At which pressure does the Fermi velocity of MnNiSb (half-Heusler) come to 6.989 ×10⁵ m/s, within 0.060 ×10⁵ m/s? We answer this with PBEsol calculations in Quantum ESPRESSO 7.5. Calculations are available only at 0, 5, 10, 15 and 20 GPa.

At 10 GPa, the first calculation yields 7.849 ×10⁵ m/s. This is above the target, and a single run does not show which way to move, so a second run is made at 5 GPa. It gives 8.142 ×10⁵ m/s. Drawing a straight line through the last two results gives about 24.7 GPa for the target. At 20 GPa, the nearest setting available, the result is 7.015 ×10⁵ m/s. The result meets the target of 6.989 ×10⁵ m/s within the tolerance, ending the search after three runs.